The target was an electron affinity of 4.615 eV, within 0.090 eV, among 14 sheets that contain iodine. Each candidate was calculated separately with PBE in CP2K. Earlier calculations had already given the band gap of every candidate. These values were as follows.

| candidate | band gap (eV) |
|---|---|
| ZnGeI4 | 1.737 |
| BaSrI2F2 | 4.391 |
| VIBrO | 0.610 |
| In2ICl | 2.023 |
| LuBiI6 | 2.888 |
| GeSnI4 | 1.906 |
| NaScI4 | 1.622 |
| Cd2I2BrCl | 2.534 |
| Ge2IN | 0.889 |
| HgGeI4 | 1.123 |
| SnPbI4 | 2.180 |
| NbIBrO | 0.893 |
| TaSeSI2 | 1.327 |
| NaInI4 | 1.473 |

In earlier results for sheets that contain iodine, those with a larger band gap had mostly shown a smaller electron affinity. The candidates were selected on this basis. Calculation began with Cd2I2BrCl, whose electron affinity came out at 4.049 eV. The value lay below the target. GeSnI4, with a smaller band gap of 1.906 eV, was calculated next and gave 3.932 eV. With GeSnI4, the result went the wrong way despite the rule of thumb, which showed that the band gap alone did not settle the matter. The search was continued. Since the value was below the target, the search moved to a smaller band gap with HgGeI4, at 1.123 eV, which gave 5.046 eV. A linear estimate through the last two results suggested a band gap near 1.426 eV. The nearest remaining candidate, NaInI4 at 1.473 eV, yielded 4.907 eV. The value lay above the target. ZnGeI4, with a larger band gap of 1.737 eV, was calculated next and gave 4.238 eV. From the last two results, a straight line gave a band gap of roughly 1.588 eV for the target. NaScI4, with 1.622 eV, was nearest among those left and gave 4.567 eV. With this result, the crystal that had been sought was found after six runs.